Mean nearest-neighbour distance of GeSe (rock salt) as a function of pressure

Goal: the pressure where GeSe (rock salt)'s mean nearest-neighbour distance comes to 2.750 Å, within 0.002 Å. Calculations are done with PBEsol in GPAW. The available settings are 0, 1, 2 and 4 GPa, and no others.

We begin at 0 GPa and get 2.777 Å.

The current value is too high. Physics tells us that pressure usually brings the atoms closer together. This points to 2 GPa, which gives 2.751 Å.

This is within the tolerance. The search ends.